Selecting among films with (001) faces that contain oxygen by minimum direct gap

We search 10 films with (001) faces that contain oxygen for one with a minimum direct gap of 2.35 eV. A deviation of up to 0.10 eV is accepted. Each candidate is calculated in turn with PBEsol in GPAW 26.7.0.

The mean nearest-neighbour distance of every candidate is known from earlier calculations. It is shown below.

\begin{tabular}{lrrr}
\hline
candidate & crystal structure & film & mean nearest-neighbour distance (Å) \\
\hline
Zr3S2O4(001) & – & 8 Å, S at the surface & 2.1343 \\
ZnO(001) & rock salt & 4.3 Å & 2.1069 \\
ZrSiO4(001) & I4\_1/a & 5.2 Å & 1.7385 \\
ZrO2(001) & – & 8 Å, O at the surface & 1.9869 \\
CdSnO3(001) & Pnma & 8.2 Å & 2.0850 \\
ZrHfO4(001) & P2\_1 & 15.7 Å & 2.0350 \\
Sn3Se2O4(001) & – & 8 Å, Se at the surface & 2.1582 \\
Sr2TiO4(001) & I4/mmm & 12.5 Å & 2.1218 \\
HfTiO4(001) & P2\_1 & 5.0 Å & 1.9444 \\
MgO(001) & rock salt & 10.5 Å & 2.1020 \\
\hline
\end{tabular}

Among films with (001) faces that contain oxygen, a larger mean nearest-neighbour distance mostly goes with a smaller minimum direct gap. Earlier results show this. We use it to choose the next candidate.

We start with CdSnO3(001). The calculation gives 0.79 eV. The value is too low. We therefore choose a crystal with a smaller mean nearest-neighbour distance. That crystal is HfTiO4(001), with 1.9444 Å. It gives 2.82 eV. By a straight line through the last two results, the target lies near a mean nearest-neighbour distance of 1.9770 Å. We take ZrO2(001), whose mean nearest-neighbour distance of 1.9869 Å is closest among those left. It gives 3.90 eV. The result for ZrO2(001) is further from the target than before. This runs against the rule of thumb. Other factors besides the mean nearest-neighbour distance play a part. The search continues. Since the result is too high, the next candidate has a larger mean nearest-neighbour distance. It is ZrHfO4(001), whose mean nearest-neighbour distance is 2.0350 Å. The calculation gives 2.34 eV. This value is close enough to 2.35 eV. The search is complete after four runs.